Among 14 crystals that contain titanium, we look for a volume per atom of 21.76 Å³, within 0.20 Å³. Calculations with r2SCAN in VASP handle one candidate at a time.

Each candidate comes with a known mean atomic mass:

\begin{tabular}{lrr}
\hline
candidate & structure & mean atomic mass (u) \\
\hline
ScTiO3 & cubic perovskite & 28.2 \\
TiTa2MoC2 & P3m1 & 88.3 \\
HfTiSe4 & Pc & 90.4 \\
LaYTi2O6 & P4/mmm & 42.0 \\
Ti2SiGe & Pmc2\_1 & 49.1 \\
MgTiO3 & Cm & 24.0 \\
TiC3O8 & Cmmm & 17.7 \\
ZrTiSi4 & C2/m & 41.9 \\
ZrTiSn2O6 & R3m & 47.3 \\
CaZrTiPbO6 & F-43m & 48.2 \\
TiNbCo4 & R-3m & 62.8 \\
Hf5TiN6 & C2/m & 85.4 \\
HfTiN2 & R3m & 63.6 \\
BaSrHfTiO6 & Cm & 54.7 \\
\hline
\end{tabular}

The choice of candidates draws on a trend seen in crystals that contain titanium. There, a higher mean atomic mass mostly goes with a larger volume per atom. The first calculation is for TiNbCo4. It yields 12.13 Å³. That is too low, so the next candidate should have a higher mean atomic mass. The choice is HfTiSe4, whose mean atomic mass is 90.4 u. It gives 21.67 Å³. This crystal matches 21.76 Å³ closely enough. The search is over.